# Candidate selection for a required elastic constant C13 among crystals of space group I4/mmm

The task is to find which of 11 crystals of space group I4/mmm has an elastic constant C13 of 26 GPa, to within 4 GPa. The elastic constant C13 is calculated for one candidate at a time with PBEsol in the unnamed plane-wave code. The volume per atom of each candidate is known from earlier calculations and is listed below.

| candidate | volume per atom (Å³) |
|---|---|
| Zr3RuN4 | 11.3 |
| Nb4Sn3 | 19.2 |
| V8Cr | 12.7 |
| Ca4Sb2O | 24.8 |
| AlNi2 | 11.2 |
| Nb2MoCN2 | 10.5 |
| TaNb7 | 17.5 |
| MoSn2 | 19.1 |
| WGe2 | 14.9 |
| Ti4CN3 | 9.4 |
| VRh8 | 13.4 |

Among crystals of space group I4/mmm, a larger volume per atom has generally gone with a lower elastic constant C13 in earlier results, and the search is steered accordingly.

We began with Nb2MoCN2, which gives 140 GPa.

Being too high, this points towards a larger volume per atom. The candidate Nb4Sn3, with a volume per atom of 19.2 Å³, gives 106 GPa.

The value exceeds the target. We therefore moved to Ca4Sb2O, whose volume per atom is larger at 24.8 Å³, and obtained 28 GPa.

This is the crystal sought, and the search ends after three runs.